### Finding the biaxial strain in the (010) plane that gives GaInSbP (Pmm2) a set maximum zone-centre phonon frequency without LO shift

At which biaxial strain in the (010) plane would the maximum zone-centre phonon frequency without LO shift of GaInSbP (Pmm2) come to 297.7 cm⁻¹, within 0.7 cm⁻¹? We answered this with PBEsol runs in VASP. The available runs covered -1.6, -0.8, 0, +0.8 and +1.6 % and no other settings.

At +0.8 %, the first result was 296.3 cm⁻¹. The value was below the target, and the direction was not yet known, so we tried +1.6 % next. This gave 292.6 cm⁻¹. Reversing direction, we ran at -0.8 %, with a result of 302.9 cm⁻¹. With the target between the values at -0.8 % and +0.8 %, the next choice was 0 %. This gave 299.7 cm⁻¹. Between the neighbouring settings 0 % and +0.8 % the result passed the target of 297.7 cm⁻¹, but both values were outside the tolerance. We therefore recorded +0.8 %, whose value of 296.3 cm⁻¹ was closest, and noted that a straight line between the two results reached the target at about +0.47 %.